At what strain along [0001] under uniaxial stress does the density of GaInN2 (R3m) reach 6.520 g/cm³, within 0.010 g/cm³? Calculations with PBEsol in Quantum ESPRESSO were used to find out. Bear in mind that we can only look at -1.5, 0, +1.5 and +3 %, since those are the settings for which runs can be done here.

A first calculation at +1.5 % yields 6.553 g/cm³. The value so far is too high. Since stretching a crystal usually lowers its density, the next setting to try is +3 %, which gives 6.499 g/cm³. No setting reaches the target within the tolerance. The target of 6.520 g/cm³ lies between the results for +1.5 % and +3 %, which are neighbours, but neither is close enough. The nearer one is +3 %, with 6.499 g/cm³. A straight line between the two results would hit the target at about +2.4 %.